# Search for the thickness of a film with (100) faces at which ZnGeN2 (Pna2_1) reaches a target minimum direct gap

At which thickness of a film with (100) faces does the minimum direct gap of ZnGeN2 (Pna2_1) reach 1.177 eV, within 0.030 eV? Calculations with PBE in VASP answer this. Calculations can be run at 5.5, 8.3, 11 and 13.8 Å only.

The first run, at 11 Å, gives 1.025 eV.
Too low, with no direction known from one run. A second run at 5.5 Å yields 1.528 eV.
Between 5.5 Å and 11 Å the target is crossed. The run at 8.3 Å gives 1.162 eV.
That is close enough to the target, so the search stops here.